The maximum zone-centre phonon frequency without LO shift of crystals of space group F-43m and a search for a chosen value

Suppose we want a crystal with a maximum zone-centre phonon frequency without LO shift of 392.9 cm⁻¹, give or take 8.0 cm⁻¹, among 9 crystals of space group F-43m. We calculate the maximum zone-centre phonon frequency without LO shift of the candidates one by one with rev-vdW-DF2, using CP2K 2026.2. Earlier calculations already give the mean nearest-neighbour distance of each candidate, as listed in the following table.

```
candidate    mean nearest-neighbour distance (Å)
CsRbTlBiCl6                                 3.02
CsRbYTlCl6                                  2.93
Li2ZnIr                                     2.59
TaW2Mo                                      2.76
Li2GaRh                                     2.59
TaNbW2                                      2.79
Li2AlAg                                     2.73
CsRbTlSbCl6                                 2.97
ZnPt2Sn                                     2.82
```

A useful guide here comes from earlier results for crystals of space group F-43m. In these, a larger mean nearest-neighbour distance is mostly found together with a lower maximum zone-centre phonon frequency without LO shift, and we chose candidates accordingly.

We start with CsRbTlSbCl6. Its maximum zone-centre phonon frequency without LO shift is 258.1 cm⁻¹. The result is below the target. Following the rule of thumb, we turn to a smaller mean nearest-neighbour distance and try TaW2Mo (2.76 Å), which gives 227.8 cm⁻¹. The result for TaW2Mo moved away from the target, against the rule of thumb. So the mean nearest-neighbour distance is not all that counts, and we continue the search. We need to bring the value up, so the next crystal should have a smaller mean nearest-neighbour distance. We pick Li2GaRh (2.59 Å) and get 436.4 cm⁻¹. That is too high. The next candidate should have a larger mean nearest-neighbour distance, so we choose Li2AlAg, with 2.73 Å, and obtain 390.0 cm⁻¹. This crystal is therefore the one we set out to find, with 392.9 cm⁻¹ as the target, and no further candidates needed checking.